# The strain along [0001] under uniaxial stress that gives HfTi3AlN3 (P-3m1) a chosen uniaxial stress

At which strain along [0001] under uniaxial stress does HfTi3AlN3 (P-3m1) have a uniaxial stress of 1.5 GPa, to within 0.3 GPa? We address this with LDA calculations in GPAW. Runs were possible only at the settings -1, -0.5, +0.5 and +1 %.

The first run, at -1 %, gives -3.4 GPa. The result so far is too low. It is known that more stretching needs more tensile stress. The next run therefore uses +0.5 %. It gives 1.7 GPa. The result is within the tolerance. No further runs are needed. By interpolation, the setting for exactly 1.5 GPa is about +0.441 %.